Target mean nearest-neighbour distance for Be2C (antifluorite): a search over strain along [111] under uniaxial stress

I search for the strain along [111] under uniaxial stress that brings the mean nearest-neighbour distance of Be2C (antifluorite) to 1.8443 Å ± 0.0020 Å, calculating with r2SCAN in VASP. The settings I can compute are limited to -2.25, -1.5, -0.75 and 0 %.

My first run is at 0 %. It gives 1.8741 Å. My current result is too high, and stretching a crystal usually moves its atoms apart. I therefore chose −1.5 % and obtained 1.8438 Å. This result lies within the tolerance of the target, and I stop after two runs.